**Finding the pressure at which Co2NiRuSi8 (P4/mmm) reaches a target lattice parameter c**

The question addressed here is the pressure needed for the lattice parameter c of Co2NiRuSi8 (P4/mmm) to reach 5.47 Å within 0.01 Å. It is answered by PBEsol calculations run in VASP. Calculations are available only at 0, 2, 4, 6 and 8 GPa.

Beginning at 2 GPa, the calculation returns 5.50 Å. So far the value is too high. It is known that pressure usually shortens the lattice parameters. The next run accordingly used 6 GPa and obtained 5.44 Å. From a linear estimate through the last two points, the target lies at about 4.0 GPa. The next run therefore uses 4 GPa and gives 5.47 Å. This meets the target 5.47 Å within the tolerance, and no further run is needed.